A search through films with (10-10) faces for a given ionisation energy

We search 8 films with (10-10) faces for an ionisation energy of 3.737 eV, within 0.080 eV. Each candidate needs its own calculation. These use PBEsol in VASP. The crystal structures were relaxed beforehand with PBE.

We start from known values. The table shows the band gap of each candidate, taken from earlier calculations.

| candidate | crystal structure | film | band gap (eV) |
|---|---|---|---|
| MgZn3O4(10-10) | – | 11 Å, Mg at the surface | 1.2 |
| GaN(10-10) | wurtzite | 8.4 Å | 1.5 |
| CuCl(10-10) | wurtzite | 6.6 Å | 1.1 |
| MgS(10-10) | P6_3mc | 7.0 Å | 2.7 |
| Li3YBi2(10-10) | P-3m1 | 8.1 Å | 0.2 |
| Na3ICl2(10-10) | P-3m1 | 11.0 Å | 3.1 |
| ZnSe(10-10) | wurtzite | 14.0 Å | 1.5 |
| Sc2GaN3(10-10) | P-3m1 | 8.2 Å | 0.8 |

We know something about films with (10-10) faces from earlier results. Their band gap and ionisation energy mostly rise together. So a candidate with a larger band gap likely has a higher ionisation energy.

We start with CuCl(10-10). The result is 5.229 eV. We are above the target. Next is Li3YBi2(10-10), with a smaller band gap of 0.2 eV. Its result is 3.592 eV. The result is below the target. The next candidate should have a larger band gap. We take Sc2GaN3(10-10), whose band gap is 0.8 eV. It gives 4.296 eV. Look at the range of band gap that the search points to. It runs from 0.2 eV to 0.8 eV. This range follows from the results so far and from the rule that guided the search. None of the remaining candidates lies in it. Of all crystals tried in the three runs, Li3YBi2(10-10) came nearest, at 3.592 eV. So the search ends without finding the wanted crystal.